Calculations with PBEsol in GPAW were used to find the pressure at which SrCaSn2O6 (Fm-3m) attains a band gap of 2.19 eV, within 0.03 eV. Results can be obtained at 0, 2.5, 5 and 7.5 GPa, and at no other settings.

A first run was made at 0 GPa and gave 1.60 eV. With the first run placed at the end of the range and its value found to be too low, the settings on one side were excluded. The calculation at 5 GPa followed and gave 1.99 eV. A linear estimate from the last two runs places the target near 7.6 GPa. The run was made at 7.5 GPa, the closest setting available, and gave 2.17 eV. As this falls within the tolerance, no further settings were examined.